At which pressure does the density of CuAu2Sn3 (R-3c) come to 10.95 g/cm³, within 0.03 g/cm³? To answer this, PET-MAD-S 1.6 calculations are run in UPET 0.3.1 at several settings. Runs are available only at the following settings: 0, 1.5, 3 and 4.5 GPa.

Starting at 1.5 GPa, the calculation returns 10.60 g/cm³.

So far the value is too low. It is known that pressure raises the density, and this points to 4.5 GPa as the next setting. The run there returns 10.94 g/cm³.

With this result inside the tolerance, the workflow stops, having used two runs in total.